For InGaZnO4 (R3m), the pressure is sought at which the lattice parameter a equals 3.3045 Å within a tolerance of 0.0030 Å. The lattice parameter a is calculated with r2SCAN+D3(BJ)-ATM using the unnamed plane-wave code. Calculations are available only at 0, 2.5, 5 and 10 GPa.

The search begins at 5 GPa, where the result is 3.2772 Å. So far the result is too low. It is known that pressure usually shortens the lattice parameters. The search therefore moves to 0 GPa, and the result there is 3.3047 Å.

This satisfies the tolerance. The search therefore ends, having required two runs in total. Interpolated between the calculated points, exactly 3.3045 Å would be attained at about 0.04 GPa.